Here we search 10 crystals that contain lanthanum for a mean nearest-neighbour distance of 2.115 Å. The tolerance is 0.040 Å. We calculate one candidate after the other with PBEsol in VASP 6.6.1. The mean atomic mass is already known for every candidate. Here it is:

```
candidate  structure  mean atomic mass (u)
LaLu2YO6      Pmn2_1                 67.38
La2BiN        P4/nmm                125.20
LaFe3O6         P3m1                 40.24
LaCo2C2       I4/mmm                 56.16
LaAgPb2       P4/nmm                165.29
La4Se3O3        P2/m                 84.05
LaZn2Fe       P4/mmm                 81.38
La2MgBiO6        R-3                 60.71
La4P3Te        Pm-3m                 97.02
CaLa2TiO6        R-3                 46.18
```

To choose, we use what earlier results show for crystals that contain lanthanum. Those with a higher mean atomic mass mostly have a larger mean nearest-neighbour distance as well.

We begin with CaLa2TiO6 and get 2.071 Å.

We are below the target. So we look for a higher mean atomic mass. LaCo2C2, at 56.16 u, gives 2.124 Å.

The search is over after two runs: this crystal is the one we were looking for.